### Reaching a wanted strain normal to the plane in ZrHfTi2Si8 (Amm2) by adjusting the biaxial strain in the (001) plane

Our aim is to find the biaxial strain in the (001) plane at which ZrHfTi2Si8 (Amm2) has a strain normal to the plane of 0.832 %, within 0.200 %. To this end we carry out a series of r2SCAN calculations in VASP 6.6.1. In answering this, we are restricted to the settings at which a run can be made, namely -2, -1, +1 and +2 %.

At +2 %, the first calculation gives a value of -1.459 %. We know that a crystal that is stretched in a plane usually gets thinner across it. With the current value too low, this points us toward -1 %, and the run there gives 0.812 %. Since this is within the tolerance of the target, the search ends at this point.